At which strain along [001] under uniaxial stress does the band gap of ZrO2 (P4_2/nmc) reach 5.794 eV, within 0.007 eV? We answer this with G0W0@LDA calculations in ABINIT 10.8.3. Before these calculations, the structures had been relaxed with PBE, which is not the method used for the values here. We can only run the calculation at the following settings: -0.5, 0, +0.5 and +1 %.

The first run, at 0 %, gives 5.732 eV. The value is below the target, but one run does not show the direction. So we try +0.5 %, which gives 5.774 eV. That step helped but did not reach the target, so we continue to +1 % and get 5.808 eV. No available setting meets the target. The neighbouring settings +0.5 % and +1 % bracket 5.794 eV, yet neither result is within the tolerance. We keep +1 % as the closest, with 5.808 eV, and note that a straight line between the two results crosses 5.794 eV at about +0.79 %.